Screening films with (100) faces by ionisation energy

For 12 films with (100) faces, PBE calculations in CP2K determine the ionisation energy one crystal at a time until one matches 5.588 eV within 0.100 eV. All structures use geometries that PBEsol relaxed beforehand. From earlier calculations, the band gap of every candidate is known:

```
candidate         crystal structure              film  band gap (eV)
AlGa2In2As5(100)               Imm2             4.1 Å            1.4
Bi2Se2O(100)                 P4/nmm             4.0 Å            1.1
ZrGeO4(100)                   I-4m2             5.7 Å            2.6
NaGeNO(100)                  Pca2_1            11.2 Å            2.3
AlGaO3(100)                    C2/m            17.5 Å            3.2
LiCuS2(100)                    Pnnm             8.8 Å            0.7
ZrHfO4(100)                   I-4m2             8.0 Å            4.0
SiGe2Sn(100)                 Pmn2_1  10.3 Å, H-capped            0.9
Al4GaSb5(100)                  Imm2             8.7 Å            0.7
SiGe(100)                     I-4m2   7.9 Å, H-capped            1.2
Na3VO4(100)                   I-42m            10.0 Å            2.6
RbAuO2(100)                    Cmcm             9.4 Å            1.1
```

The search draws on a trend from earlier results: films with (100) faces with a larger band gap mostly have a higher ionisation energy. For AlGa2In2As5(100), the first candidate, the calculation yields 4.965 eV. To raise the value, the next candidate is NaGeNO(100), with a larger band gap of 2.3 eV. It gives 5.541 eV. With 5.541 eV, NaGeNO(100) meets the target of 5.588 eV. The search takes two runs.